Using PBE+D3(BJ) in VASP 6.6.1, we look for the biaxial strain in the (0001) plane at which the band gap of ZrHf3Se4S4 (P3m1) comes to 0.634 eV, with a tolerance of 0.009 eV. The calculations are possible at 0, +0.8, +1.6 and +2.4 % and at no other setting.

We begin with a run at +2.4 %, which gives 0.661 eV. I start at one end of the range, and the result is too high. This leaves settings on one side only. With +0.8 %, the value becomes 0.597 eV. A linear estimate from the last two points puts the target at about +1.72 %. The closest setting available is +1.6 %, and it yields 0.632 eV. Since the value is within the tolerance, the search ends.